Search among point defects in crystals that contain gallium for a given substitution energy

Task: among 14 point defects in crystals that contain gallium, find one with a substitution energy of 1.50 eV, within 0.20 eV. Method: MACE-MPA-0+D3(BJ). Program: MACE. One candidate per run.

Table: change in volume per atom for each candidate, from earlier calculations.

| candidate | crystal structure | defect | change in volume (%) |
|---|---|---|---|
| AlGaIn2O6 | P-6m2 | Ge-doped, cell of 40 atoms | 0.023 |
| AlGa2In3P6 | Cm | Zn-doped, cell of 36 atoms | −0.230 |
| AlGaIn2As4 | R3m | Si-doped, cell of 32 atoms | −0.612 |
| GaIn3Se3S | P3m1 | Sb-doped, cell of 32 atoms | 0.075 |
| GaAlN2 | Pmn2_1 | C-doped, cell of 32 atoms | 0.440 |
| AlGaO3 | C2/m | In-doped, cell of 30 atoms | 3.982 |
| YGa4InN6 | P3m1 | C-doped, cell of 36 atoms | 0.555 |
| GaAlAs2 | P3m1 | Pb-doped, cell of 48 atoms | 1.046 |
| AlGa3O6 | R3 | Ge-doped, cell of 40 atoms | 0.838 |
| GaN | zinc blende | Si-doped, cell of 54 atoms | −0.893 |
| Al2GaN3 | I4/mmm | C-doped, cell of 30 atoms | 1.278 |
| GaTlSeS | P3m1 | I-doped, cell of 32 atoms | −0.124 |
| Ga2SeS | R3m | Cl-doped, cell of 28 atoms | −1.262 |
| AlGaH6 | Imma | Hg-doped, cell of 32 atoms | 6.386 |

The choice uses a trend seen before in point defects in crystals that contain gallium. Crystals of this kind with a larger change in volume per atom mostly have a higher substitution energy.

1. The search starts with Ge-doped AlGaIn2O6. Result: 1.18 eV.
2. The result is too low. Next is a crystal with a larger change in volume per atom: C-doped GaAlN2, with 0.440 %. It gives 3.11 eV.
3. The last result is too high, so the search moves to a smaller change in volume per atom. Sb-doped GaIn3Se3S (0.075 %) gives 1.47 eV.

This is the crystal we were looking for. No further candidate is needed.